### Searching crystals of three elements for a wanted density

We looked for a crystal among 15 crystals of three elements whose density is 2.5 g/cm³, with a tolerance of 0.4 g/cm³. Each candidate was calculated in turn with revTPSS in VASP. For every candidate the mean atomic mass is already known, and we list it here.

```
candidate         structure  mean atomic mass (u)
TaWN2                 P-6m2                  98.2
Rb3NbO8               I-42m                  39.8
Ti2SiGe                C2/m                  49.1
Hg2TeSe                P3m1                 151.9
MgNi3C                Pm-3m                  42.5
Si5SnN8                R-3m                  26.5
Ni2SeS                 P3m1                  57.1
Na3NbS4               I-43m                  36.3
Sr3PbO                Pm-3m                  97.2
NbCu3S4               P-43m                  51.5
CoPtSi         half-Heusler                  94.0
Ba3PN                 Pm-3m                  91.4
MgCN2                  R-3m                  16.1
TiBiO3     cubic perovskite                  61.0
TaNbC                  P3m1                  95.3
```

For crystals of three elements, a higher mean atomic mass usually goes along with a higher density, based on earlier results. This helped us choose the next candidate.

1. First we calculated Rb3NbO8: 3.8 g/cm³.
2. This is too high, so next we tried a crystal with a lower mean atomic mass: Na3NbS4, whose mean atomic mass is 36.3 u. It gives 2.7 g/cm³.

Since this is within the tolerance of the target, we can stop here.